This brief records a search for the biaxial strain in the (001) plane that brings the volume per atom of SiGeN2O (Cm) to 12.7 Å³, to within 0.1 Å³, using PET-OMat-S as implemented in UPET. Calculations are available only at the following settings: -1.5, 0, +1.5 and +3 %.

A first calculation is made at 0 %, with the result 13.1 Å³. At this stage the result is too high. It is known that stretching a crystal usually gives it more volume. The search therefore moves to -1.5 %, where the value is 12.7 Å³. With this result inside the tolerance, the search stops.